Calculations with r2SCAN in VASP determine at which biaxial strain in the (001) plane the volume per atom of WMoO6 (P4mm) comes to 14.211 Å³ within 0.020 Å³. The available settings are limited to -1, 0, +1 and +2 %.

Our starting point is 0 %, with a result of 14.068 Å³.

The current value is too low. Since stretching a crystal usually gives it more volume, the next run uses +2 % and gives 14.378 Å³.

The last two runs define a straight line that meets the target at about +0.9 %. We therefore calculate at +1 %, the nearest option, which gives 14.211 Å³.

The search therefore ends after three runs, since the result falls within the tolerance.